**The biaxial strain in the (001) plane at which ZnCd2WN4 (Pc) reaches a chosen band gap**

Using PBE in CP2K, I searched for the biaxial strain in the (001) plane at which the band gap of ZnCd2WN4 (Pc) equals 1.450 eV, within a tolerance of 0.006 eV. For the structures themselves, I relied on an earlier relaxation with r2SCAN. Only the settings -1.5, -0.75, 0, +0.75 and +1.5 % can be run, and no values in between.

A first run at 0 % gave a value of 1.481 eV.

Since the value was too high and the direction was not yet known, I made a second run at −0.75 %, obtaining 1.510 eV.

A linear estimate based on the last two runs gives about +0.80 %, so I took the nearest available setting, +0.75 %. It gave 1.449 eV.

The target is therefore reached at +0.75 %, where the value is 1.449 eV. This required three runs.